This entry searches 13 crystals that contain vanadium for one with a formation energy of -1.503 eV/atom, allowing 0.090 eV/atom. I calculate candidates in turn with PBE, using SIESTA.

For each candidate, the table below lists the volume per atom from earlier calculations.

| candidate | structure | volume per atom (Å³) |
|---|---|---|
| ZrVN2 | P-6m2 | 10.4 |
| ZrVC2 | R-3m | 11.0 |
| NbVO4 | I-4m2 | 12.4 |
| Hf2VWSi4 | Pmmm | 15.7 |
| Zr2V2ReW | C2/m | 17.4 |
| VMoN2 | Imm2 | 9.5 |
| VPtSi | half-Heusler | 16.5 |
| ZrVC2 | P4/mmm | 11.2 |
| VO2 | I4/m | 12.1 |
| Li3VNi3O8 | R-3m | 9.4 |
| TiTaVSi6 | P2 | 13.9 |
| V2MnCoAs2 | R3m | 14.2 |
| Ta2V3Mo3 | Pmm2 | 15.6 |

Among crystals that contain vanadium, the volume per atom and the formation energy have mostly risen together in earlier results: where the volume per atom is larger, the formation energy is usually higher. The search uses this as a guide. I start with V2MnCoAs2, which gives -0.350 eV/atom. The result is above the target. I turn to a crystal with a smaller volume per atom, ZrVN2 (10.4 Å³), which gives -1.431 eV/atom. That matches the target of -1.503 eV/atom, and the search stops after two runs.